**Finding the isotropic strain that gives ZnGeP2 (chalcopyrite) a desired energy above the undeformed crystal**

The question addressed here is at which isotropic strain the energy above the undeformed crystal of ZnGeP2 (chalcopyrite) reaches 40 meV/atom, within 2 meV/atom, and it is answered by LDA calculations in the unnamed plane-wave code. Calculations are available only at +0.75, +1.5, +2.25 and +3 %, so the answer can be given only in terms of these settings.

At +1.5 %, the initial run produces 10 meV/atom.

The value obtained so far is too low, and since the energy rises as the crystal is deformed further, the next run was placed at +2.25 %, which gave 22 meV/atom.

This is closer to the target but still short of it, and the search therefore continues in the same direction at +3 %, which yields 39 meV/atom.

With this value inside the tolerance, the search is complete, having taken three runs in total.

All of the calculations mentioned in this section are gathered in the following table, which preserves the order in which they were made.

```
strain (%),energy above the undeformed crystal (meV/atom)
1.5,10
2.25,22
3,39
```